Uniaxial stress of Ga2O3 (C2/m) as a function of strain along [100] under uniaxial stress

For Ga2O3 (C2/m), the aim is a uniaxial stress of -1.53 GPa within 0.30 GPa, reached by varying the strain along [100] under uniaxial stress. The runs use PBE in VASP. Runs can be carried out at -2, -1, +1 and +2 %, and at no other setting.

The opening run is made at -2 % and gives -2.70 GPa. The value obtained so far is too low. Since more stretching needs more tensile stress, the next run uses +1 %, which gives 1.34 GPa. A straight line through the last two runs reaches the target at about -1.1 %. The nearest available setting is -1 %, which gives -1.35 GPa. With the result inside the tolerance, the search is complete after three runs.

The table below collects the runs described above in chronological order.

<table>
<tr><th>strain (%)</th><th>uniaxial stress (GPa)</th></tr>
<tr><td>-2</td><td>-2.70</td></tr>
<tr><td>1</td><td>1.34</td></tr>
<tr><td>-1</td><td>-1.35</td></tr>
</table>